Target: a formation energy of −1.107 eV/atom ± 0.030 eV/atom, sought among 9 crystals that contain aluminium. Each candidate is a separate PBE+D3 calculation in CP2K.

Earlier calculations give the following values of mean nearest-neighbour distance for the candidates:

<table>
<tr><th>candidate</th><th>mean nearest-neighbour distance (Å)</th></tr>
<tr><td>AlGaSbN (Pmm2)</td><td>2.1494</td></tr>
<tr><td>AlGaSbAs (P3m1)</td><td>2.5378</td></tr>
<tr><td>Al4Sb2AsP (Pm)</td><td>2.4853</td></tr>
<tr><td>AlGa4InAs6 (C222)</td><td>2.4861</td></tr>
<tr><td>GaAlN2 (P3m1)</td><td>1.9129</td></tr>
<tr><td>AlB5N6 (P-62m)</td><td>1.4888</td></tr>
<tr><td>Al2In3SbAs4 (R3m)</td><td>2.5889</td></tr>
<tr><td>AlIn7Sb7As (Pm)</td><td>2.7667</td></tr>
<tr><td>GaAlN2 (P4/mmm)</td><td>2.0808</td></tr>
</table>

Earlier work on crystals that contain aluminium suggests that their mean nearest-neighbour distances and formation energies mostly rise together, a larger mean nearest-neighbour distance going with a higher formation energy. That guided the selection here. The first candidate is AlGaSbN, with a formation energy of −0.195 eV/atom. As the result exceeds the target, the next candidate has a smaller mean nearest-neighbour distance. AlB5N6 (1.4888 Å) yields −1.122 eV/atom. This crystal meets the target within the tolerance, and the search finished after two runs.